### Finding the strain along [1-100] under uniaxial stress that gives Mg4H2O5 (P-3m1) a chosen band gap

Let me now determine at which strain along [1-100] under uniaxial stress the band gap of Mg4H2O5 (P-3m1) equals 4.40 eV to within 0.01 eV. I calculate it with PBE+D3(BJ), running Quantum ESPRESSO. The runs I have available cover 0, +0.5, +1 and +1.5 % and nothing in between.

The first run, at 0 %, gives 4.44 eV.

My first run used a setting at one end of the range, and the value came out too high. That leaves settings on one side only, so I try +1 % next, which gives 4.37 eV.

If the value changed linearly, the target would be reached at about +0.57 %. The closest available setting is +0.5 %. It gives 4.40 eV.

This is close enough to the target of 4.40 eV, and the search ends after three runs.